Search over biaxial strain in the (010) plane for the target volume per atom of MnFe2 (C2/m)

The goal is the biaxial strain in the (010) plane that brings the volume per atom of MnFe2 (C2/m) to 10.60 Å³, with a tolerance of 0.02 Å³. The runs use MACE-MPA-0 in MACE 0.3.16. The search is limited to the settings -2.4, -1.6, -0.8 and 0 %.

At −0.8 %, the first calculation yields 10.55 Å³. Because stretching a crystal usually gives it more volume, a result that is too low points to 0 % as the next setting. That run gives 10.66 Å³. Between −0.8 % and 0 % there is no further setting, and the target of 10.60 Å³ sits between their results. Neither is within the tolerance. The search reports −0.8 % as the closest, at 10.55 Å³, and estimates by a straight line that the target lies near −0.44 %.